The question considered is which of 9 crystals that contain cadmium reaches a formation energy of −0.281 eV/atom, with a tolerance of 0.050 eV/atom. The formation energy is computed candidate by candidate, with PBE in VASP. For every candidate, the mean atomic mass is available in advance, as shown here.

```
candidate,structure,mean atomic mass (u)
MnCdO3,I4/mcm,43
CdHgS2,P4/mmm,94
Cd7Se5S2,R-3m,89
Cd3HgO4,Pm-3m,75
ZnCd3Se2S2,Pmm2,78
Cd6Te3Se2S,Cm,104
CdPd2,P6_3/mmc,108
Zn5CdS6,P3m1,53
Sc2CdS4,spinel,47
```

The choice of candidate is guided by earlier results for crystals that contain cadmium: where the mean atomic mass is higher, the formation energy is mostly higher as well. The first candidate is Sc2CdS4, with a formation energy of −1.560 eV/atom. Too low, so the search moves to a higher mean atomic mass. CdPd2, with 108 u, gives −0.160 eV/atom. A straight line through the last two results puts the target at a mean atomic mass of about 103 u. Of the remaining candidates, Cd6Te3Se2S comes nearest (104 u) and gives −0.517 eV/atom. The search ended without a match. Taken together, the results so far and the search rule place the wanted crystal at a mean atomic mass between 104 u and 108 u, but none of the untried candidates falls in that range. The closest result was that of CdPd2, at −0.160 eV/atom.